Using PBE in VASP, we searched for the pressure that brings the lattice parameter c of K4Cd2CS2 (P4/mmm) to 9.8180 Å, with a tolerance of 0.0200 Å. Our runs are restricted to 0, 0.5, 1, 1.5 and 2 GPa, which means any answer must come from among these points.

The first run, at 0 GPa, gave 10.0859 Å.
The value obtained so far was too high, and since pressure usually shortens the lattice parameters, the search moved to 1 GPa, which gave 9.8850 Å.
From a linear estimate based on the last two runs we expected the target at about 1.33 GPa, so we ran at 1.5 GPa, the closest setting available, and obtained 9.8086 Å.
Since this is within the tolerance, the search was complete.